**Search over biaxial strain in the (001) plane for a target mean nearest-neighbour distance in NaNb4O5F (P4/mmm)**

This search aimed to find the biaxial strain in the (001) plane that brings the mean nearest-neighbour distance of NaNb4O5F (P4/mmm) to 2.150 Å, within 0.002 Å. All runs used optB88-vdW in CP2K 2026.2. Only the settings -2, -1, 0 and +1 % were available for the runs.

Starting at 0 %, we obtained 2.167 Å. Because stretching a crystal usually moves its atoms apart and the last result was too high, the next setting followed directly: -2 %. Its run gave 2.133 Å. A linear estimate from the last two runs gave about -1.0 %. At -1 %, the nearest available setting, the result was 2.150 Å. It lay within the tolerance, and the search stopped there.